Biaxial strain in the (0001) plane needed for a given density in TaSi2C3 (P3m1)

For TaSi2C3 (P3m1), the biaxial strain in the (0001) plane is sought at which the density comes to 6.67 g/cm³ (within 0.01 g/cm³). The runs use r2SCAN in the unnamed code. Runs are possible only at the following settings: -2.4, -1.6, -0.8 and 0 %.

The search starts at -2.4 %, which gives 6.76 g/cm³. The result so far is too high. As stretching a crystal usually lowers its density, the search moves to -0.8 %, which yields 6.59 g/cm³. The last two runs give a linear estimate of about -1.55 %. At -1.6 %, the nearest available setting, the result is 6.67 g/cm³. That is within the tolerance. The search stops here, after three runs.